To find a crystal among 11 crystals of space group Cmm2 that contain oxygen whose lattice parameter c is 6.245 Å, within 0.020 Å, we run LDA calculations in GPAW for one candidate at a time.

The following table gives the known mean atomic mass for every candidate.

```
candidate  mean atomic mass (u)
WSiGe2O8                     40
ZrGeSn2O8                    44
TiGeSn2O8                    40
HfSiGe2O8                    40
SiGe2SnO8                    35
Zr2GeSnO8                    42
ZrSiGe2O8                    33
HfGe2SnO8                    48
SiGeSn2O8                    39
Hf2GeSnO8                    56
HfGeSn2O8                    51
```

Since earlier results for crystals of space group Cmm2 that contain oxygen show that a higher mean atomic mass mostly goes with a larger lattice parameter c, this trend serves as a guide in the search.

For HfSiGe2O8, the first candidate, the result is 5.836 Å. That falls short, so a crystal with a higher mean atomic mass is next. For Hf2GeSnO8, with a mean atomic mass of 56 u, we find 6.237 Å. This is the crystal we wanted, and the search ended after two runs.